## Searching crystals of two elements for a target density

Among 13 crystals of two elements, we look for one with a density of 13.630 g/cm³ within 0.300 g/cm³. EAM calculations in LAMMPS handle one candidate after the other. Each candidate comes with a known mean atomic mass, listed below.

```
candidate   structure  mean atomic mass (u)
PtMo        CsCl type                 145.5
FePt3          P4/mmm                 160.3
CoCu3          P4/mmm                  62.4
CoCu3            R-3m                  62.4
AlCu3      Cu3Au type                  54.4
Ta7Cu6           R-3m                 126.8
Ni2Cu           P-3m1                  60.3
Ni2Pt          I4/mmm                 104.2
Fe3Pd           P-3m1                  68.5
Fe3Pd5           Pmm2                  87.5
FeCo3            Cmmm                  58.2
Au2Pd3           Immm                 142.6
Fe2Pt           P-3m1                 102.3
```

For crystals of two elements, earlier results link a higher mean atomic mass to a higher density in most cases, and the choice of the next candidate follows this trend. The search begins with CoCu3 (R-3m), which gives 8.892 g/cm³. Since the value is too low, we move to a higher mean atomic mass and calculate Ni2Pt (104.2 u), which yields 14.615 g/cm³. From a straight line through the last two points, the target lies at a mean atomic mass near 97.0 u. The nearest remaining crystal, Fe2Pt at 102.3 u, returns 13.807 g/cm³. With this result inside the tolerance, the search is complete.